## Finding the biaxial strain in the (0001) plane that gives TaWTe2Se2 (P3m1) the strain normal to the plane we want

At what biaxial strain in the (0001) plane does the strain normal to the plane of TaWTe2Se2 (P3m1) reach 0.627 %, to within 0.070 %? In this example we answer that question with PBE+D3(BJ) calculations in VASP. Runs are possible at -1.5, -0.75, +0.75 and +1.5 %, and at no other settings in between or beyond these.

A first run at -0.75 % returns 0.428 %.
So far the value is too low. Since a crystal that is stretched in a plane usually gets thinner across it, the next setting to try is -1.5 %, which gives 0.792 %.
So no available setting is close enough. The target of 0.627 % lies between the results of the neighbouring settings -1.5 % and -0.75 %, both outside the tolerance. We report -1.5 % as the closest, with 0.792 %, and note that a straight line between the two results reaches the target at about -1.16 %.